**Target minimum direct gap of MgAlInO4 (R3m): scan over biaxial strain in the (0001) plane**

The task was to find the biaxial strain in the (0001) plane at which the minimum direct gap of MgAlInO4 (R3m) reached 2.745 eV, within 0.009 eV. This was answered with calculations using PBEsol in Quantum ESPRESSO. Calculations were possible only at -0.8, 0, +0.8 and +1.6 %, so the search was restricted to these settings.

The search began with a run at -0.8 % and a result of 2.863 eV. The opening run sat at one end of the range of settings, and its result was too high. That left settings on one side only, and the run at 0 % that followed gave 2.805 eV. From the last two runs, a linear estimate placed the target near +0.83 %. We used the closest available setting, +0.8 %, and obtained 2.745 eV. This was within the tolerance, and the search ended there.

Each run described above appears in the table that follows, in the order in which it was carried out.

\begin{tabular}{lr}
\hline
strain (\%) & minimum direct gap (eV) \\
\hline
-0.8 & 2.863 \\
0 & 2.805 \\
0.8 & 2.745 \\
\hline
\end{tabular}